At what biaxial strain in the (11-20) plane does the volume per atom of ZnTe (wurtzite) come to 28.57 Å³, within 0.09 Å³? To find out, calculations were run with PBEsol+D3 in SIESTA. Calculations are available only at the settings -3, -1.5, 0, +1.5 and +3 %.

The search begins at 0 %, where the result is 28.10 Å³.

It is established that stretching a crystal usually gives it more volume. Since the value so far is too low, the search moved to +3 %, where the calculation gave 29.08 Å³.

The last two results, joined by a straight line, point to about +1.4 %. Since the nearest available setting is +1.5 %, the next run is made there. It gives 28.58 Å³.

That result is within the tolerance, and the search is complete after three runs.